Goal: find the pressure at which the minimum direct gap of AlB3PN3 (Pmm2) equals 1.464 eV to within 0.020 eV. Method: r2SCAN calculations in Quantum ESPRESSO. Before these calculations, the structures had been relaxed with PBE+D3(BJ), which is a different method. For this question, the set of allowed settings is fixed: 0, 1.5, 3 and 4.5 GPa.

Run 1 is at 1.5 GPa and gives 1.756 eV.

This is too high. One run does not show which direction to go, so a second run is made at 4.5 GPa. It gives 1.455 eV. This lies within the tolerance around the target, and the search is complete after two runs.